**Setting the density of Sr2ZrSnO6 (I4/m): a search over biaxial strain in the (110) plane**

Calculations with rigid-ion Morse in LAMMPS determine the biaxial strain in the (110) plane at which Sr2ZrSnO6 (I4/m) has a density of 5.76 g/cm³, to within 0.02 g/cm³. The available settings are limited to -2, -1, 0, +1 and +2 %.

At 0 % the result is 5.81 g/cm³. Stretching a crystal usually lowers its density. With the value too high, the next run uses +1 % and gives 5.73 g/cm³. No setting meets the tolerance. The target 5.76 g/cm³ lies between the results of the neighbouring settings 0 % and +1 %, but neither is close enough. The closest is +1 %, at 5.73 g/cm³. Linear interpolation between the two reaches the target at about +0.6 %.